The runs below seek the pressure at which GaB5Sb3N3 (C2) has a volume per atom of 16.836 Å³, within 0.100 Å³. All of them were carried out with PBE+D3(BJ) in VASP 6.6.1. The settings available for runs are 0, 1.5, 3 and 6 GPa, and each run uses exactly one of them.

The initial run is made at 0 GPa and gives 18.238 Å³. The value so far was too high, and since pressure lowers the volume per atom, the search moved to 3 GPa, which gave 16.583 Å³. With the target enclosed by the runs at 0 GPa and 3 GPa, the search continues at 1.5 GPa, a setting between them, where the result is 17.266 Å³. Between the neighbouring settings 1.5 GPa and 3 GPa the result passes the target of 16.836 Å³, but neither of them lands within the tolerance, and no setting satisfies the search. The nearest result belongs to 3 GPa, with 16.583 Å³. Interpolating linearly between the two gives an estimate of about 2.4 GPa.